### Re4Se3S5 (Pm): setting the volume per atom by means of the biaxial strain in the (001) plane

Which biaxial strain in the (001) plane brings the volume per atom of Re4Se3S5 (Pm) to 17.22 Å³, within 0.05 Å³, was established by successive PBE+D3(BJ) calculations with VASP. Calculations are available only at -4.5, -3, -1.5 and 0 %, so the search is confined to these settings.

The value obtained at 0 %, the starting point, is 18.31 Å³. It is known that stretching a crystal usually gives it more volume. As the result so far was too high, the search continued with -3 %, yielding 17.61 Å³. A straight line through the last two results reaches the target at about -4.7 %. The nearest available setting is -4.5 %, which gives 17.25 Å³. That result falls within the tolerance, which brought the search to an end.